# Tuning the band gap of Si4GeSnN8 (Pm) by biaxial strain in the (001) plane

To pin down the biaxial strain in the (001) plane at which Si4GeSnN8 (Pm) had a band gap of 2.61 eV, within 0.03 eV, a series of PBEsol runs was made in SIESTA. The structures used here had first been relaxed with PBE. Only a fixed set of settings was available for the simulations: -1.5, 0, +1.5 and +3 %.

At 0 %, the starting point, the result was 2.69 eV. That was too high, and a single run could not show which way to go, so a second run followed at +3 %. It gave 2.37 eV. With the target somewhere between 0 % and +3 %, a run at +1.5 % followed. The result was 2.56 eV. The target of 2.61 eV lay between the results for 0 % and +1.5 %, two neighbouring settings, but neither came within the tolerance. The closer of the two was +1.5 %, at 2.56 eV. A straight line between the two results reached the target at about +0.9 %.